Using PBE in CP2K, we calculate the degree of spin polarisation near the Fermi level of 10 crystals of space group P-3m1 one at a time until one reaches 87.1 %, within 3.0 %. Each candidate has already had its volume per atom calculated, and these earlier results are summarised below.

```
candidate   volume per atom (Å³)
HfCrN2                      10.7
LuScMn2O6                   11.9
CoRh                        12.8
ScTiAl2O6                   10.4
MnCdTe2                     27.1
NiPt                        13.8
MnCo2RuPb2                  16.2
YScMn2O6                    12.1
TiSn                        24.7
TiAl2Co3                    12.0
```

For crystals of space group P-3m1, earlier results indicate that the volume per atom and the degree of spin polarisation near the Fermi level mostly move in opposite directions, with a larger volume per atom going with a lower degree of spin polarisation near the Fermi level. We let this guide the search.

For the first candidate, LuScMn2O6, the calculation gives 95.2 %. That is too high, so the next candidate should have a larger volume per atom: CoRh, with 12.8 Å³, which gives 23.2 %. As this falls short, the next choice is TiAl2Co3, whose volume per atom of 12.0 Å³ is smaller, and its result is 87.0 %. The search is thus finished after three runs, since this crystal is the one we set out to find.